To find a crystal with a volume per atom of 8.1 Å³ (within 0.3 Å³) among 11 crystals that contain iron, I ran PBE calculations in VASP, one candidate after another.

Here are the candidates with their mean atomic mass, which we already know:

| candidate | mean atomic mass (u) |
|---|---|
| FePb2O4 (I4/mmm) | 76 |
| FePt (P6_3/mmc) | 125 |
| FeC2 (cubic Laves) | 27 |
| FeO (I4/mmm) | 36 |
| Fe2Rh (P6/mmm) | 72 |
| FePb2O4 (P-42m) | 76 |
| FeCo3Ge4 (R3) | 65 |
| Al4Fe3Co (P4/mmm) | 42 |
| Fe5Co3 (Im-3m) | 57 |
| MnFe2N2 (P-3m1) | 39 |
| FeMo (rock salt) | 76 |

Within crystals that contain iron, earlier results point to a larger volume per atom for those with a higher mean atomic mass in most cases, so I used that as a guide.

For FePt, the first candidate, the volume per atom came out as 16.9 Å³. Since the result is above the target, I picked Al4Fe3Co, whose mean atomic mass is lower, at 42 u. It came out at 11.8 Å³. Being above the target, this pointed towards a lower mean atomic mass, so I took FeC2 next, with a mean atomic mass of 27 u, and got 8.1 Å³. This crystal fits the target, so no further candidates needed checking.